This search looked for the pressure at which MgZn3Se2S2 (P3m1) had a volume per atom of 20.62 Å³, within 0.10 Å³. All runs used PBE+D3(BJ) in VASP. Calculations were possible only at 0, 2, 4 and 8 GPa, so the search was restricted to these settings.

The first run, at 2 GPa, gave 21.14 Å³. Because pressure lowers the volume per atom, a value that was too high pointed towards 8 GPa. The run at 8 GPa gave 19.70 Å³. The last two runs, joined by a straight line, pointed to about 4.2 GPa. The next run was therefore made at 4 GPa, the nearest available setting, and gave 20.60 Å³. With this result inside the tolerance, the search was complete after three runs.